Biaxial strain in the (001) plane as a means to set the volume per atom of Si4Ge5Sn (Imm2)

r2SCAN calculations with VASP locate the biaxial strain in the (001) plane giving Si4Ge5Sn (Imm2) a volume per atom of 22.03 Å³ (tolerance 0.06 Å³). The accessible settings are restricted to -2, -1, 0, +1 and +2 %.

At 0 %, the result is 22.58 Å³.

Because stretching a crystal usually gives it more volume, a value that is too high points to -2 %. It gives 22.00 Å³.

This is within tolerance, and the search ends.

Between the runs, interpolation gives about -1.90 % for exactly 22.03 Å³.